## A survey of crystals of three elements in search of a wanted longitudinal speed of sound

We want to find, among 10 crystals of three elements, one whose longitudinal speed of sound is 5.453 km/s to within 0.200 km/s. Each candidate is calculated in turn with PBEsol in VASP.

We begin from the volume per atom of each candidate, known from earlier calculations and shown in the table below.

```json
[
  {"candidate": "Ca4Se3S", "structure": "Pm-3m", "volume per atom (Å³)": 24.642},
  {"candidate": "BeHgS2", "structure": "R3m", "volume per atom (Å³)": 19.274},
  {"candidate": "AgAu3O2", "structure": "R-3m", "volume per atom (Å³)": 17.213},
  {"candidate": "TiRu6Mo", "structure": "P4/mmm", "volume per atom (Å³)": 13.809},
  {"candidate": "Ga5As2P3", "structure": "R3m", "volume per atom (Å³)": 21.084},
  {"candidate": "RuWO5", "structure": "Amm2", "volume per atom (Å³)": 12.803},
  {"candidate": "Ca2HgSb", "structure": "Heusler", "volume per atom (Å³)": 26.933},
  {"candidate": "Al3PtRu2", "structure": "Cmmm", "volume per atom (Å³)": 13.395},
  {"candidate": "LaCu2Si2", "structure": "Fmmm", "volume per atom (Å³)": 16.601},
  {"candidate": "B4AsN3", "structure": "P-43m", "volume per atom (Å³)": 7.680}
]
```

Since earlier results for crystals of three elements show that a larger volume per atom mostly goes with a lower longitudinal speed of sound, this trend serves as a guide in the search.

Starting with B4AsN3, we obtain 11.627 km/s.

The result is too high. Following the rule of thumb, we pick Ga5As2P3, which has a larger volume per atom of 21.084 Å³, and obtain 5.565 km/s.

This is the crystal we wanted, and the search ended after two runs.